**Progress report: shear strain between [001] and [100] and the mean nearest-neighbour distance of SiGe7 (Amm2)**

The aim of this search is the shear strain between [001] and [100] that brings the mean nearest-neighbour distance of SiGe7 (Amm2) to 2.4145 Å within 0.0010 Å. All runs use PET-OMAD-S in UPET 0.3.1. I can only run calculations at the following settings: 0, +2.25, +4.5 and +6.75 %.

My first calculation was at 0 %. The result is 2.4276 Å.

Since the first value, taken at one end of the available settings, was too high, the remaining candidates all lie on a single side. Next comes +4.5 %, and it gives 2.4143 Å. This is within the tolerance, so I stopped the search after two runs.